We search for the biaxial strain in the (001) plane that brings the minimum direct gap of ZrHfO4 (Pmmn) to 4.154 eV within 0.020 eV, using PBE in VASP 6.6.1. Runs are available at 0, +0.8, +1.6 and +2.4 % and at no other setting.

The search begins at +2.4 %, which gives 3.838 eV. Because the first run sits at an extreme setting and falls short of the target, every remaining candidate lies on one side of it. The next run uses +0.8 % and yields 4.148 eV. This falls inside the tolerance, and no further run is needed.